Which of 10 crystals that contain nickel had a Young's modulus of 172.22 GPa, within 5.00 GPa? To find out, we calculated the Young's modulus of one candidate at a time, using rigid-ion Morse in LAMMPS. For each candidate, the volume per atom was available from earlier calculations, and we gathered these values into the table below.

| candidate | structure | volume per atom (Å³) |
|---|---|---|
| ZrTiCoNiO6 | R3 | 11.15 |
| ZnNi3O4 | Pm-3m | 9.16 |
| NiO | R-3m | 9.19 |
| Zr2CoNiO6 | R3 | 11.87 |
| MgNi2O3 | P-3m1 | 9.30 |
| ZrNiO3 | R-3 | 11.75 |
| Mg4Zn3NiO8 | P3m1 | 11.87 |
| CoNi5O6 | P-3m1 | 9.25 |
| MgCr4NiO8 | F-43m | 10.53 |
| Ti2Mn3NiO8 | R-3m | 11.45 |

Our choice was guided by earlier results for crystals that contain nickel. In those, a larger volume per atom had mostly come with a lower Young's modulus.

Our first calculation was for ZrTiCoNiO6, which gave 178.60 GPa. Since the value was too high, the next candidate needed a larger volume per atom. We took Ti2Mn3NiO8 (11.45 Å³), which gave 175.29 GPa. That was close enough, and we had found the crystal we were after.